### Matching a desired formation energy within a set of crystals of four elements

Among 12 crystals of four elements, one with a formation energy of -1.78 eV/atom (tolerance 0.06 eV/atom) is sought. Candidates are calculated one after the other with PBEsol in Quantum ESPRESSO.

Earlier calculations provide the mean nearest-neighbour distance for every candidate, as summarised below.

```
candidate   structure  mean nearest-neighbour distance (Å)
ZnCdMo2O8          P2                               1.8680
V2CoPtSi4          Pm                               2.3735
Mg2Zn3CdO6         Cm                               1.9791
Co4NiCu2Pt       P2/m                               2.4736
YAlInN3          P2_1                               1.9972
V3Al2WC2         P3m1                               2.1915
Pd2TeSe2S        P2_1                               2.3722
Cd5TeSeS3         R3m                               2.5719
Ta2Nb2CN2       I-4m2                               2.1649
Hf2TaWC4         C2/m                               2.2216
SrCaOsH6        F-43m                               1.9182
Na2NbMn3O8       R-3m                               2.0170
```

Among crystals of four elements, a larger mean nearest-neighbour distance has mostly gone together with a higher formation energy in earlier results. The search uses this as a guide. A first calculation, for YAlInN3, yields -1.04 eV/atom. That is above the target, so we choose ZnCdMo2O8, whose mean nearest-neighbour distance of 1.8680 Å is smaller. It gives -1.81 eV/atom. Since this is within the tolerance of the target, no further crystals need to be examined.